# Screening crystals that contain palladium by Young's modulus

The task: find one of 12 crystals that contain palladium whose Young's modulus is 229 GPa, within 5 GPa. We calculate candidates one by one with MACE-MPA-0 in MACE.

We already know the volume per atom of every candidate from earlier calculations. Here they are.

```
candidate         volume per atom (Å³)
CoNi3Pd2 (C2)                    12.62
PdS (P4_2/m)                     18.00
NiPdGe (Amm2)                    13.94
Pd2Pt2SiGe3 (Pm)                 16.20
ScFePd (Imma)                    16.19
Ni2PdPt (Pmmm)                   13.31
CoNiPd (I4mm)                    12.58
Ni5Pd (P2/m)                     11.76
NiPd (WC type)                   13.37
CoNi2Pd3 (Amm2)                  13.43
Ni2PdSn4 (P1)                    19.31
CoNi2PdGe4 (Pm)                  14.26
```

Earlier data on crystals that contain palladium show a trend. Those with a larger volume per atom mostly have a lower Young's modulus. We let this trend guide the search.

1. Candidate one is CoNi2Pd3. The calculation gives 157 GPa.
2. The result lies below the target. The next candidate needs a smaller volume per atom. We take Ni5Pd (11.76 Å³) and get 226 GPa.

So this crystal is the one we want. The search ends.